Which of these 12 crystals of space group P-3m1 has a density of 7.541 g/cm³, give or take 0.200 g/cm³? One candidate at a time, MACE-MPA-0 calculations in MACE answer that.

The mean atomic mass is already known for every candidate, as listed below.

| candidate | mean atomic mass (u) |
|---|---|
| AlCo3 | 50.95 |
| La2YTi3O9 | 43.62 |
| InAu2BiO4 | 97.72 |
| NiPd | 82.56 |
| CoCu5 | 62.78 |
| ZrHfVN3 | 60.45 |
| HfTaMoC3 | 81.90 |
| In3Ir2 | 145.78 |
| Ca4Nb2O9 | 32.67 |
| Ti2MoCN2 | 38.62 |
| Ta2Pb4O9 | 88.98 |
| AlGaIn2O4 | 48.79 |

The choice is guided by a trend seen in earlier results for crystals of space group P-3m1: a higher mean atomic mass mostly goes with a higher density.

First up is Ti2MoCN2, which gives 6.421 g/cm³. That is too low, so a crystal with a higher mean atomic mass comes next: AlCo3, whose mean atomic mass is 50.95 u. It gives 7.253 g/cm³. From a linear estimate, the target should be near a mean atomic mass of 55.22 u. Among the remaining crystals, ZrHfVN3 (60.45 u) is closest and gives 9.222 g/cm³. So the search ends without a match. Going by the results so far and the rule that guided the search, the crystal we want should have a mean atomic mass between 50.95 u and 60.45 u, but none of the untried candidates lies in that window. The closest I got was AlCo3, at 7.253 g/cm³.